Using GPAW at the PBE0@PBE level, we looked for a crystal among 11 films that contain lanthanum whose ionisation energy is 6.3 eV, within 0.2 eV, one calculation at a time. Relaxation of the structures had been done with PBE ahead of these runs.

The table gives the band gap of each candidate, taken from earlier calculations.

| candidate | crystal structure | film | band gap (eV) |
|---|---|---|---|
| CsLaNF(11-20) | R3m | 3.9 Å | 2.502 |
| LaLuO3(11-20) | – | 8 Å, La at the surface | 5.063 |
| La2SO2(11-20) | P-3m1 | 6.1 Å | 4.090 |
| La2O3(0001) | P-3m1 | 6.2 Å | 6.136 |
| LaNO4(110) | I4_1/amd | 5.0 Å | 5.649 |
| KLaPdO3(100) | C2/m | 13.0 Å | 2.823 |
| LaYO3(010) | P2_1/m | 3.8 Å | 5.309 |
| LaLu2YO6(11-20) | – | 8 Å, Y at the surface | 4.921 |
| LaNbSi2O8(100) | I-4m2 | 10.4 Å | 4.997 |
| NaLaSeO(11-20) | R3m | 16.0 Å | 3.246 |
| LaNbO4(001) | I4_1/a | 5.9 Å | 7.069 |

The choice is guided by earlier results for films that contain lanthanum: in these, a larger band gap usually comes with a higher ionisation energy.

For LaNbO4(001), the first candidate, the ionisation energy is 8.4 eV.

That is too high, so next is a crystal with a smaller band gap: LaYO3(010), at 5.309 eV. It gives 6.2 eV.

This is the crystal sought, so the search ends here.